### Selecting one of the crystals that contain silicon by its mean nearest-neighbour distance

Calculations with PET-OMAD-S in UPET were made one candidate at a time to find which of 10 crystals that contain silicon had a mean nearest-neighbour distance of 1.75 Å, with a tolerance of 0.04 Å.

Already known for all candidates was the mean atomic mass, as shown in the following table.

```
candidate      structure  mean atomic mass (u)
BeSiN2              P3m1                 16.28
SiGeSn2Se8           P-1                 80.83
WSi2              P6/mmm                 80.00
Zr2Pd12Si3Ge         P-6                 89.80
Zn2SiSnN4             Pc                 41.70
SiGeSnN4      I2_12_12_1                 39.35
TiTa2MoSi4          Pmm2                 77.26
Si5Ge3C2           I-4m2                 38.23
SiPb2               Imm2                147.49
SiSn3              I-42d                 96.05
```

In choosing among the candidates, use was made of earlier results for crystals that contain silicon: those with a higher mean atomic mass had mostly shown a larger mean nearest-neighbour distance.

The first crystal calculated was WSi2. Its mean nearest-neighbour distance came out at 2.51 Å. The result exceeded the target, and a candidate with a lower mean atomic mass was chosen, Si5Ge3C2 at 38.23 u. This gave 2.16 Å. The value lay above the target. The next candidate therefore had a lower mean atomic mass: BeSiN2, with 16.28 u, which gave 1.72 Å. This crystal was therefore the one sought, and the search ended after three runs.